The task is to find, among 11 crystals of space group P3m1, one whose effective electron mass is 0.23 mₑ to within 0.02 mₑ. Each candidate is calculated in turn with GLLB-SC in GPAW 26.7.0. The atomic positions and cell shapes come from an earlier relaxation with PBEsol.

From earlier calculations we already know the minimum direct gap of every candidate. These values are collected in the following table.

| candidate | minimum direct gap (eV) |
|---|---|
| ZnCd2SeS2 | 1.6 |
| ZnPb2Se3 | 2.1 |
| HgPbSeS | 1.4 |
| Be3CdSeS3 | 3.6 |
| Al3InN4 | 2.7 |
| Al2GaSb3 | 1.0 |
| TiSi3C4 | 2.1 |
| Al2AsP | 3.3 |
| ZnBeTe2 | 2.9 |
| Ga2InP3 | 1.9 |
| Mg2Cd4SeS5 | 2.2 |

We can be guided by a trend seen before in crystals of space group P3m1: those with a larger minimum direct gap mostly have a larger effective electron mass.

1. We start with Al2GaSb3. The calculation gives 0.07 mₑ.
2. We are below the target, so we move to Ga2InP3, with a larger minimum direct gap of 1.9 eV. Its result is 0.12 mₑ.
3. Since the value is too low, we look for a larger minimum direct gap. Al3InN4, at 2.7 eV, gives 0.31 mₑ.
4. The linear estimate from the last two results is a minimum direct gap of about 2.4 eV. We take Mg2Cd4SeS5, whose minimum direct gap of 2.2 eV is nearest, and obtain 0.21 mₑ.

We have found the crystal we were looking for, which ends the search.